Search among 12 crystals of space group P-4m2 for a mean nearest-neighbour distance of 2.722 Å within 0.040 Å, calculating one candidate at a time with PET-OMat-S in UPET 0.3.1. Candidates and their known mean atomic mass:

| candidate | mean atomic mass (u) |
|---|---|
| InBN2 | 38.41 |
| Mg2SeS | 39.91 |
| TiV3Mn8 | 53.35 |
| Si14GeC | 29.86 |
| Ba2Na2H3F3 | 38.07 |
| B2AsN | 27.64 |
| Hf4W2SiGeO16 | 59.93 |
| Hf2SiGeSe2 | 102.61 |
| NbFeN2 | 44.19 |
| KLiZrN2 | 33.06 |
| Sm2AgAuSb4 | 136.58 |
| MgCuS2 | 37.99 |

For crystals of space group P-4m2, earlier results link a higher mean atomic mass mostly to a larger mean nearest-neighbour distance, which guides the next choice. Beginning with Si14GeC, the result is 2.228 Å. The value lies below the target, and a candidate with a higher mean atomic mass is taken: Hf4W2SiGeO16 (59.93 u), which gives 1.878 Å. Against the rule of thumb, Hf4W2SiGeO16 lies further from the target. Mean atomic mass is not the whole story. Continuing. With the result too low, I selected Sm2AgAuSb4, which has a higher mean atomic mass of 136.58 u. It yielded 3.030 Å. The result is too high, so Hf2SiGeSe2 follows, its mean atomic mass lower at 102.61 u. Result 2.713 Å. This crystal meets the target of 2.722 Å within tolerance. Search ends.